## Tuning the pressure of TiAl (P4/mmm) by uniaxial strain along z

Which uniaxial strain along z gives TiAl (P4/mmm) a pressure of -1.9 GPa, within 0.2 GPa? Runs with LDA in the unnamed plane-wave code are used to find it. Runs are available only at -3, -2.5, -2, -1.5, -1, -0.5, +0.5, +1, +1.5, +2.5 and +3 %.

The first setting is -2.5 %. It gives 3.3 GPa. So far the result is too high. Because stretching a crystal lowers the pressure in it, the search moved to -0.5 %. That run gave 0.6 GPa. From a straight line through the last two runs, the target lies at about +1.35 %. At +1.5 %, the nearest setting, the result is -1.8 GPa. The search finished after three runs. The last result is within the tolerance.

The following table gives every run from the text above. The rows follow the order of the runs.

```
strain (%)  pressure (GPa)
-2.5                   3.3
-0.5                   0.6
1.5                   -1.8
```